We search 13 crystals of space group C2/m for a band gap of 1.734 eV, within 0.090 eV. Each candidate needs its own calculation. These use PBEsol in GPAW 26.7.0. The crystal structures were relaxed beforehand with r2SCAN.

The table below lists the candidates with their known mean atomic mass.

```
candidate	mean atomic mass (u)
Pb3Se2S	135.27
Nb2Se5	82.95
Mg2GeSn2O8	37.43
Ti3Mo4	75.34
TaAsP	95.62
HfTiO4	48.39
Nb2S5	49.44
TlAg3Se2	114.32
TiGe3O8	32.81
Nb2O5	37.97
ZrHfSn2S8	63.63
ZrHf5C6	87.98
Zn2GeSn2O8	43.75
```

Earlier data on crystals of space group C2/m help here. In these, the band gap is mostly smaller where the mean atomic mass is higher. This tells us which candidate to try. The first candidate is ZrHf5C6. Its band gap comes out as 0.000 eV. The last result is too low. We therefore try Mg2GeSn2O8, whose mean atomic mass of 37.43 u is lower. This gives 1.617 eV. The last two results give a linear estimate. The target should lie at a mean atomic mass of about 33.77 u. Among those left, TiGe3O8 is closest at 32.81 u. It yields 1.682 eV. This crystal meets the tolerance. The search ends after three runs.